## Target volume per atom for HfTiCN (P4/mmm): search over strain along [001] under uniaxial stress

The search looks for the strain along [001] under uniaxial stress that brings the volume per atom of HfTiCN (P4/mmm) to 11.30 Å³ within 0.01 Å³, using PBE calculations in Quantum ESPRESSO. Runs are possible only at -1.6, -0.8, 0, +0.8 and +1.6 %.

The search starts at -0.8 % with a result of 11.13 Å³.
It is known that stretching a crystal usually gives it more volume. As the value so far is too low, +0.8 % is chosen next and yields 11.24 Å³.
The linear estimate from the last two runs is about +1.67 %. The next run uses the nearest available setting, +1.6 %, and gives 11.30 Å³.
This is within the tolerance, so the search ends.